# Tuning the maximum zone-centre phonon frequency without LO shift of AlCu3 (P4/mmm) through the strain along [001] under uniaxial stress

We search for the strain along [001] under uniaxial stress that gives AlCu3 (P4/mmm) a maximum zone-centre phonon frequency without LO shift of 283.52 cm⁻¹ within 0.80 cm⁻¹. The maximum zone-centre phonon frequency without LO shift is calculated with PET-OMat-S in UPET. Only the settings -4.5, -3, -1.5 and 0 % are available for calculation.

The search starts at 0 %, which gives 279.58 cm⁻¹.

At the starting setting, which lies at one end of the range, the value came out too low. All remaining candidates lie on one side of this setting. Of these, -1.5 % was run next. Its result is 284.07 cm⁻¹. The target is met within the tolerance. The search ends with this run.